The aim was to find the biaxial strain in the (0001) plane at which ZnBeS2 (R3m) attained a density of 3.347 g/cm³ within 0.007 g/cm³. Calculations were performed with PBEsol in the unnamed code. Only the settings 0, +1, +2 and +3 % were available for the calculations.

The search began at 0 %, which gave 3.451 g/cm³. Because stretching a crystal usually lowers its density and the last result was too high, the search proceeded to +1 %. This run gave 3.401 g/cm³. A straight line through the last two runs reached the target at about +2.1 %. The nearest available setting, +2 %, gave 3.352 g/cm³. The result was accordingly accepted as matching the target of 3.347 g/cm³, and the search was stopped.